This search looks for a crystal with a density of 4.96 g/cm³, within 0.09 g/cm³, among 14 crystals of space group P3m1. The density is calculated with MACE-MPA-0+D3(BJ) in MACE 0.3.16, one candidate at a time. The search uses the known mean atomic mass of each candidate, given below.

```
candidate    mean atomic mass (u)
TiSnSe2S2                      65
CuSbPBr                        74
Ga8Te3Se3S2                    78
Zn2CdO3                        49
Zn3Cd2HgTe6                   116
In2TeSe                       109
Si7SnC8                        26
CuSbPCl                        63
ZrHf3Se5S3                     93
Be3Cd3Se5S                     66
CuSbPI                         86
In4TeSeS2                      91
MgZnCd2S4                      55
TiPtS4                         62
```

Among crystals of space group P3m1, a higher mean atomic mass mostly goes with a higher density. The search uses this to choose the next candidate.

Candidate one is CuSbPBr. It yields 5.83 g/cm³. The result lies above the target. The search moves to a lower mean atomic mass. The next candidate is MgZnCd2S4, with 55 u. It yields 3.98 g/cm³. A linear estimate from the last two results points to a mean atomic mass of about 65 u. The closest remaining candidate is TiSnSe2S2, with 65 u. Its result is 4.83 g/cm³. From the two latest results, a linear estimate puts the target at a mean atomic mass of 67 u. The next candidate is Be3Cd3Se5S, whose mean atomic mass is 66 u. The calculation gives 5.01 g/cm³. The sought crystal has been found. No further candidates are checked.